Search of crystals of space group Imm2 for a target band gap

Which of 13 crystals of space group Imm2 has a band gap of 2.369 eV within 0.100 eV? Candidates are calculated one at a time with revPBE in GPAW 26.7.0. The crystal structures were relaxed beforehand with a different method, PBE. Known mean atomic mass for all candidates:

| candidate | mean atomic mass (u) |
|---|---|
| Si4GeSn | 51 |
| HfAl2PbO6 | 54 |
| GaIn2As3 | 87 |
| Ti2NbWO8 | 42 |
| ZrHfTi2Pb4O12 | 69 |
| ZnCd2TeSe2 | 96 |
| AlGa2N3 | 35 |
| Ga2In3P5 | 64 |
| Ga3Sb2As | 88 |
| GaIn2Sb3 | 111 |
| ZnHg2Te3 | 142 |
| Ga5Sb4P | 87 |
| Ga3As2P | 65 |

Guide for crystals of space group Imm2: a higher mean atomic mass mostly means a smaller band gap, according to earlier results.

1. ZnCd2TeSe2 is calculated first. Its band gap is 0.535 eV.
2. The last value is too low. Moving to a lower mean atomic mass, the next candidate is Ti2NbWO8, with 42 u. It gives 0.000 eV.
3. The result for Ti2NbWO8 moved away from the target, contrary to the rule of thumb. The mean atomic mass is therefore not the only factor. The search continues. Since the value falls short of the target, AlGa2N3 is chosen next for its lower mean atomic mass of 35 u. Result: 2.378 eV.

This crystal is the one sought. The search is complete.